Here we search for the biaxial strain in the (11-20) plane that gives KLaBrN (R3m) a band gap of 2.14 eV, with a tolerance of 0.01 eV, by running AM05 calculations in SIESTA. Runs are available at -0.8, 0, +0.8 and +1.6 % and at no other settings.

The first run, at 0 %, gives 2.19 eV.
The value is above the target, but a single run does not show the direction. A second run at +1.6 % gives 2.08 eV.
From a linear estimate through the last two runs we get about +0.73 %, so we run at the nearest available setting, +0.8 %. It gives 2.14 eV.
That result is close enough to 2.14 eV, and we can stop.